The question addressed was which of 13 crystals of space group R-3 attains a minimum direct gap of 3.929 eV, within 0.100 eV. The minimum direct gap was calculated successively for single candidates, using PBEsol with Quantum ESPRESSO. The crystal structures had been relaxed beforehand with PBE. The following table lists the candidates together with their known mean atomic mass.

| candidate | mean atomic mass (u) |
|---|---|
| HfSn3O8 | 55 |
| ZnSiO3 | 28 |
| ZnSnO3 | 46 |
| CaPtB2O6 | 35 |
| LaTaPb2O6 | 83 |
| LiBiO3 | 53 |
| W3MoO12 | 52 |
| GeSn3O8 | 46 |
| LiNbO3 | 30 |
| CaSnB2O6 | 28 |
| ZnGeO3 | 37 |
| Li2IrReO6 | 49 |
| Ba2CdB6O12 | 31 |

Earlier results for crystals of space group R-3 show that those with a higher mean atomic mass mostly have a smaller minimum direct gap. This is used to guide the choice of candidates. The search was started with GeSn3O8. Its minimum direct gap was found to be 0.552 eV. The value falls short of the target. Accordingly, CaSnB2O6, whose mean atomic mass is lower at 28 u, was calculated next and yielded 3.943 eV. The target of 3.929 eV is thus met within the tolerance, and the search is concluded after two runs.